## Finding a crystal with a chosen longitudinal speed of sound among crystals of two elements

Which of 12 crystals of two elements has a longitudinal speed of sound of 5.84 km/s, within 0.10 km/s? To answer this, the longitudinal speed of sound is calculated for one candidate at a time with PET-OMat-S in UPET. Known values of mean atomic mass for the candidates are as follows.

| candidate | structure | mean atomic mass (u) |
|---|---|---|
| Si7Sn | P-43m | 39 |
| CrFe3 | P-6m2 | 55 |
| Al3Rh5 | Cmmm | 74 |
| Ge5C3 | P3m1 | 50 |
| CuAg | Pmmn | 86 |
| LaS | rock salt | 85 |
| Pd3Pt2 | C2/m | 142 |
| Li2S | Pnma | 15 |
| LaB6 | Pm-3m | 29 |
| InPb | R-3m | 161 |
| Ta6W | Fmmm | 181 |
| FeW3 | R-3m | 152 |

For crystals of two elements, previous results indicate that the mean atomic mass and the longitudinal speed of sound tend to move in opposite directions, a higher mean atomic mass mostly accompanying a lower longitudinal speed of sound. The next candidate is chosen with this in mind.

First, Pd3Pt2 is calculated, giving a longitudinal speed of sound of 4.04 km/s. This is too low, so the next candidate has a lower mean atomic mass: LaS, with 85 u. It gives 4.61 km/s. Since the result falls short of the target, Si7Sn is chosen next for its lower mean atomic mass of 39 u. Its value is 7.01 km/s. The last two results, taken on a straight line, point to a mean atomic mass of about 61 u. Of those still untried, CrFe3 (55 u) lies closest, and it gives 5.99 km/s. Too high, so the search moves to a higher mean atomic mass. Al3Rh5, at 74 u, yields 5.82 km/s. The crystal sought has therefore been found, after five runs.